The aim is to find the biaxial strain in the (0001) plane at which the maximum atomic spin moment of VWS4 (P-6m2) equals 0.71 μB, within a tolerance of 0.01 μB. The calculations use PBE in CP2K 2026.2. Relaxation of the crystal structures was carried out in advance with PBE+D3(BJ). The set of settings at which calculations were possible is limited to -3, -2, -1 and 0 %.

A first run is made at 0 %, giving 0.91 μB. A value that is too high at an extreme setting leaves only one direction open. Accordingly, -2 % was examined next, and it gave 0.79 μB. On a linear estimate from the last two points, the target should be reached at roughly -3.3 %. At -3 %, the nearest setting available, the calculation gives 0.71 μB. With this result inside the tolerance, the search is complete after three runs.

The runs described above are collected in the following table, in the order in which they were carried out.

```
strain (%)  max. spin moment of an atom (μB)
0                                       0.91
-2                                      0.79
-3                                      0.71
```